Which of 12 crystals of space group Fm-3m that contain oxygen has a shear modulus of 70.21 GPa, to within 3.00 GPa? The shear modulus is calculated for one candidate after another with SevenNet-0 in SevenNet 0.13.0.

Listed here is formation energy for the candidates, as found in earlier calculations.

```
candidate  formation energy (eV/atom)
SrHfRu2O6                       -1.39
Ba2NbAlO6                       -2.92
Ca6SnPbO2                       -1.62
BaCaHf2O6                       -3.35
TiTaPb2O6                       -2.24
Sr2HfPbO6                       -2.52
Sr2HfTiO6                       -3.29
Ba2NbSnO6                       -2.50
HfTiPb2O6                       -2.45
Ba2ZrRuO6                       -2.53
Ba2TaAlO6                       -3.03
Ca6Ge2SO                        -1.29
```

Guiding the choice is a rule from earlier results for crystals of space group Fm-3m that contain oxygen: as formation energy rises, shear modulus mostly falls. A first calculation on Sr2HfPbO6 yields 44.03 GPa. The value lies below the target. A candidate with a lower formation energy is needed. BaCaHf2O6, at -3.35 eV/atom, gives 97.26 GPa. From the last two results, a straight line points to a formation energy of about -2.93 eV/atom. Closest to that is Ba2NbAlO6, with -2.92 eV/atom, which gives 80.36 GPa. Joining the last two results by a straight line gives a formation energy of about -2.66 eV/atom. Ba2ZrRuO6, with -2.53 eV/atom, is nearest among those left and yields 69.62 GPa. With this result the crystal that was looked for has been found.